Our target is an elastic constant C12 of 49 GPa, with a tolerance of 7 GPa. The candidates are 12 elemental crystals. We compute their elastic constants C12 one by one with GFN1-xTB in tblite 0.8.0.

Earlier calculations give the volume per atom of each candidate. The table below lists these values.

| candidate | volume per atom (Å³) |
|---|---|
| Ru (hcp) | 14.055 |
| Sn (P6_3/mmc) | 34.463 |
| W (bcc) | 17.090 |
| C (R-3m) | 8.606 |
| Ti (fcc) | 18.370 |
| Rh (hcp) | 14.379 |
| Ag (fcc) | 18.905 |
| C (I4/mmm) | 5.858 |
| Ti (hcp) | 18.298 |
| Sn (diamond) | 34.433 |
| Ge (P4_32_12) | 22.370 |
| Pd (P6_3/mmc) | 15.881 |

For elemental crystals, earlier results link the volume per atom to the elastic constant C12. A larger volume per atom mostly comes with a lower elastic constant C12. The search follows this trend.

A first calculation for C (R-3m) yields an elastic constant C12 of 337 GPa. That value is too high. A larger volume per atom should help, so we try Sn (P6_3/mmc) (34.463 Å³). The result is 47 GPa. That is close enough to 49 GPa. This crystal is our answer.